Pressure as a control on the maximum zone-centre phonon frequency without LO shift of Mg4CdO5 (Immm)

At which pressure does the maximum zone-centre phonon frequency without LO shift of Mg4CdO5 (Immm) come to 635.14 cm⁻¹, within 2.00 cm⁻¹? Calculations with SevenNet-l3i5+D3(BJ) in SevenNet 0.13.0 are used to answer this. Only the settings 0, 2, 4 and 8 GPa were available for the runs.

At 0 GPa, the first run yields 615.15 cm⁻¹.

Starting at the edge of the range produced a result that was too low. The search therefore continues on the one remaining side with 4 GPa, for which the calculation gives 634.66 cm⁻¹.

Here the target of 635.14 cm⁻¹ is met within the tolerance, after two runs in total.